Using VASP with r2SCAN, I determine which of 13 crystals that contain arsenic has a volume per atom of 19.560 Å³, to within 0.600 Å³, by calculating one candidate after another.

I use the known mean atomic mass of each candidate, given in this table:

```
candidate,mean atomic mass (u)
MgVAsO6 (Cm),27
Al3GaIn2Sb3As3 (Cm),81
ScPdAs (half-Heusler),75
Al5SbAs2P2 (Imm2),47
Li6SbAs (P4/nmm),30
YPtAs (half-Heusler),120
AlGaIn3As4P (Cm),77
TaNb3Sb2As2 (Cm),107
Cs2SnAs2 (Ibam),107
AlGaSbAs (Pm),73
GaBAs2 (R-3m),58
IrPbAsP (P3m1),126
Al2GaAsN2 (Cm),38
```

I guide the choice by a trend seen in earlier results for crystals that contain arsenic: those with a higher mean atomic mass mostly have a larger volume per atom. My first calculation is for IrPbAsP. It gives 25.068 Å³. The last value is too high. I continue with TaNb3Sb2As2, whose mean atomic mass of 107 u is lower, and get 19.335 Å³. This is the crystal sought. The search is complete.